The aim is to find, by calculation with PET-OMat-S in UPET, the share of N replaced by C for which the volume per atom of TaNbN2 (C2) equals 12.21 Å³ within 0.03 Å³. Calculations are available at 0, 33.3, 66.7, 83.3 and 100 % and at no other settings.

We begin at 100 %, where the calculation yields 12.33 Å³.

Too high a value from the first run, made at the end of the available range, leaves only one direction open. The next run therefore uses 83.3 % and gives 12.21 Å³. Since this falls within the tolerance, the search is complete.